Which of these 12 crystals of space group P-6m2 has a mean nearest-neighbour distance of 2.0869 Å, to within 0.0300 Å? We work through them one at a time with PBEsol in VASP. Each candidate's mean atomic mass is known in advance and given below.

| candidate | mean atomic mass (u) |
|---|---|
| MgNiAsCl | 48.34 |
| Mn3Pt2W3 | 138.31 |
| Co3Ni | 58.87 |
| Ag2AuSn | 132.85 |
| TaV4N5 | 45.48 |
| Hf4AlGaC2 | 104.34 |
| TiRu6Mo | 93.78 |
| In7Ag | 113.95 |
| HfV5N6 | 43.10 |
| V4GeSn3H4 | 53.05 |
| NiAg3 | 95.58 |
| FeCo3 | 58.16 |

For crystals of space group P-6m2, earlier results show a mean nearest-neighbour distance that is mostly larger where the mean atomic mass is higher. We let this guide which candidate to try.

For MgNiAsCl, the first candidate, the mean nearest-neighbour distance is 2.4690 Å. To bring the value down we choose a lower mean atomic mass: HfV5N6 has 43.10 u and gives 2.0566 Å. Too low. The next candidate is TaV4N5, with a higher mean atomic mass of 45.48 u, and it gives 2.0721 Å. That meets the target of 2.0869 Å within the tolerance, and the search stops here.